The aim is to find the biaxial strain in the (001) plane that brings the volume per atom of W3Mo2 (C2/m) to 15.33 Å³ within 0.03 Å³. We calculate this with PBEsol in SIESTA. We compute this quantity only at -1.6, -0.8, 0, +0.8 and +1.6 %.

A first calculation at 0 % gives 15.62 Å³. The value so far is too high. Since stretching a crystal usually gives it more volume, the next run uses -1.6 %, which gives 15.32 Å³. This run satisfies the tolerance and completes the search.